### Finding the share of Ni replaced by W that gives Ni (fcc) a desired maximum atomic spin moment

At which share of Ni replaced by W does the maximum atomic spin moment of Ni (fcc) come to 0.367 μB, within 0.030 μB? We settle this by calculations with PBEsol+SOC in VASP. Before these calculations, all structures were relaxed with PBEsol. Calculations are available only at the following settings: 0, 3.7, 6.25 and 12.5 %.

The search opens with a run at 0 %, which gives 0.613 μB. Starting at the limit of the range, the first run gave too high a value. The remaining settings all lie on one side of it. Of these, 3.7 % comes next. Its run gives 0.581 μB. That moved in the right direction without reaching the target. A run further on, at 12.5 %, gives 0.097 μB. Following a straight line through the previous two results leads to about 7.6 %, so the next run is at 6.25 %. It gives 0.367 μB. That is close enough to the target of 0.367 μB, and the search stops.